**Band gap across crystals of space group R3: finding a match to the target**

Out of 14 crystals of space group R3, which one has a band gap of 1.7 eV within 0.2 eV? Candidates are calculated one at a time with LAK in VASP to answer this. Before these calculations, all structures had been relaxed with PBEsol. The table below gives the mean atomic mass of each candidate, which is already available.

| candidate | mean atomic mass (u) |
|---|---|
| MnCr3Si4 | 40.41 |
| Ti2AlGaO6 | 28.84 |
| Ti2CdSnO6 | 42.28 |
| MnAlBi2O6 | 59.59 |
| ScAl2InO6 | 30.97 |
| ScAlGaInO6 | 35.25 |
| Li2TaSbO6 | 41.26 |
| V3Al3As8 | 59.51 |
| Li7TaO6 | 23.25 |
| Co3RuSi4 | 48.78 |
| Na2TaNbO6 | 41.58 |
| Cr2InCuSe6 | 75.62 |
| Al3BiO6 | 38.59 |
| Si3Pb3N8 | 58.42 |

The choice of candidates is guided by earlier results for crystals of space group R3, in which a higher mean atomic mass has mostly gone together with a smaller band gap.

The first candidate is ScAlGaInO6, and its band gap comes out at 4.1 eV. As the result lies above the target, the search continues with Co3RuSi4, where the mean atomic mass is higher at 48.78 u, and obtains 0.0 eV. The last two results, joined by a straight line, suggest a mean atomic mass of about 43.17 u. That makes Ti2CdSnO6 the next choice, with 42.28 u, and it returns 1.7 eV. Since this meets the target value 1.7 eV, the search is finished.